Calculations with PBEsol in VASP are carried out at several settings of biaxial strain in its plane in order to determine where the minimum direct gap of Ge2Sn2Se5S3 (single layer) reaches 0.483 eV, within 0.020 eV. Runs can be carried out at -2.4, -1.2, 0, +1.2 and +2.4 % only.

An initial calculation at +2.4 % yields 0.550 eV. With the first run placed at the limit of the range and its value above the target, the choice of direction is fixed. The workflow proceeds to 0 %, for which the result is 0.407 eV.

A straight line through the last two runs reaches the target at about +1.3 %. The nearest available setting is +1.2 %, which gives 0.482 eV. The result matches the target within the tolerance, and the workflow stops after three runs.

All runs discussed in this section are collected in the following table, ordered as they were made.

```
strain (%)  minimum direct gap (eV)
2.4                           0.550
0                             0.407
1.2                           0.482
```